Using the chgnet package at the CHGNet 0.3.0 level, I search for the biaxial strain in the (110) plane that brings the density of MoSi2 (I4/mmm) to 6.223 g/cm³, with a tolerance of 0.010 g/cm³. For this question I was limited to -2, -1, 0, +1 and +2 %.

I begin at -2 %, where I find 6.287 g/cm³. At this point my result was too high. It is known that stretching a crystal usually lowers its density, so the next setting I chose was 0 %, and it yielded 6.196 g/cm³. Following a straight line through the last two runs, the target should lie near -0.6 %. The nearest available setting, -1 %, gives 6.228 g/cm³. This is close enough to 6.223 g/cm³ to meet the tolerance, and I stopped there.